What biaxial strain in its plane brings the film height of IrAsI (single layer) to 2.864 Å, within 0.020 Å? This was settled by calculations with LDA, using VASP 6.6.1. No runs can be made at settings other than -3, -1.5, 0, +1.5 and +3 %.

The first run, at 0 %, gave 2.775 Å. Too low a value was obtained, and one run does not show which way to go. A second run at +1.5 % gave 2.692 Å. A straight line through the last two results gives about -1.6 % for the target. The nearest available setting is -1.5 %, which gave 2.856 Å. This agrees with the target of 2.864 Å within the tolerance. In total, three runs were made.